The question addressed here is which of 14 crystals of space group P3m1 reaches a transverse speed of sound of 1.86 km/s, with a tolerance of 0.10 km/s. It is answered by calculating the transverse speed of sound with SevenNet-l3i5 in SevenNet, candidate by candidate. The following table lists the volume per atom of the candidates, taken from previous calculations.

```
candidate    volume per atom (Å³)
NbVCN                       10.18
GaInP2                      23.66
AlGa2Sb2As                  27.84
AlInAsP                     25.11
LaGd2YO6                    14.88
LaLuSO2                     21.56
Si5Ge6Sn                    23.20
Mg2SeS                      24.98
TaSiC2                      12.36
BaTiSe3                     27.54
Ti3Mo3Si2C4                 12.07
CsRbGeF6                    18.90
YScAlN3                     11.57
MnFeNi                      10.47
```

In earlier results for crystals of space group P3m1, those with a larger volume per atom have, for the most part, a lower transverse speed of sound. The selection of candidates takes this into account. Calculated first, TaSiC2 gives a transverse speed of sound of 2.95 km/s. Too high, so LaLuSO2 is tried next, with a larger volume per atom of 21.56 Å³. Its result is 1.80 km/s. LaLuSO2 meets the target, with 1.80 km/s, after two runs.